### Matching a target band gap within a set of crystals that contain lead

The task is to find, among 10 crystals that contain lead, a crystal whose band gap is 3.40 eV within 0.10 eV. We use GLLB-SC in GPAW 26.7.0 and calculate one candidate after the other. The structures used here come from an earlier relaxation with PBEsol. The following table gives the known mean atomic mass for each candidate.

```
candidate   structure  mean atomic mass (u)
TaGaPb2N4        P4mm                 90.14
SnPbO3           I4/m                 74.78
BaTi2PbO6          Pm                 53.63
BaPbTe2        P4/mmm                149.93
CaHf2PbO6      P4/mmm                 70.03
CsPbI3           Amm2                144.16
SrTi2PbO6        Pmm2                 48.65
HgPb4SeS4          Cm                123.66
SnPb4Te2S3       C2/m                129.89
PbZrO3           P4mm                 69.28
```

To choose the next candidate, we use a trend seen in earlier results for crystals that contain lead: those with a higher mean atomic mass mostly have a smaller band gap. Starting with TaGaPb2N4, we get a band gap of 1.43 eV. We need a higher result, which points to a lower mean atomic mass. SrTi2PbO6, with 48.65 u, gives 3.68 eV. A straight line through the last two results puts the target at a mean atomic mass of about 53.81 u. Of the remaining candidates, BaTi2PbO6 (53.63 u) comes nearest, and it gives 3.39 eV. This lies within the tolerance of the target, so we have found our crystal.